At what thickness of a film with (001) faces does FeB (Pnma) get a mean nearest-neighbour distance of 1.891 Å, within 0.003 Å? Calculations with PBEsol in VASP 6.6.1 answer that. Settings other than 4, 5.9, 7.9 and 9.9 Å could not be run, so only those values are covered.

A first run at 7.9 Å yields 1.905 Å.

To see which way to go from a value that is too high, a second run at 5.9 Å is needed. It gives 1.889 Å.

That matches 1.891 Å within tolerance, so the search is done.